Search over biaxial strain in the (001) plane for a wanted volume per atom of Cr4Al3 (I4/mmm)

Sought: the biaxial strain in the (001) plane at which Cr4Al3 (I4/mmm) has a volume per atom of 13.05 Å³, within 0.02 Å³. Calculations with MACE-MPA-0 in MACE. The available settings are limited to -1.6, -0.8, 0, +0.8 and +1.6 %.

At 0 %: 13.02 Å³. The result is too low, and stretching a crystal usually gives it more volume. The search therefore continues with +1.6 %, giving 13.22 Å³. Since the target falls between the runs at 0 % and +1.6 %, +0.8 % is next. It gives 13.11 Å³. Neither 0 % nor +0.8 %, the two settings whose results enclose 13.05 Å³, is within tolerance. 0 % is closer, giving 13.02 Å³. A straight line between them places the target at approximately +0.27 %.